The question here is at which pressure the lattice parameter a of Cu (fcc) reaches 3.58 Å, within 0.01 Å. Calculations with MACE-MPA-0 in MACE are used to answer it. Within this work, runs are possible at 0, 1.5, 3 and 6 GPa and at no other settings.

The first run, at 0 GPa, gives 3.64 Å. It is known that pressure usually shortens the lattice parameters. With the present value too high, the next run therefore uses 3 GPa, which yields 3.61 Å. From a straight line through the last two points, about 6.0 GPa should reach the target. Running at the nearest setting, 6 GPa, gives 3.59 Å. This is within the tolerance, so the search ends here.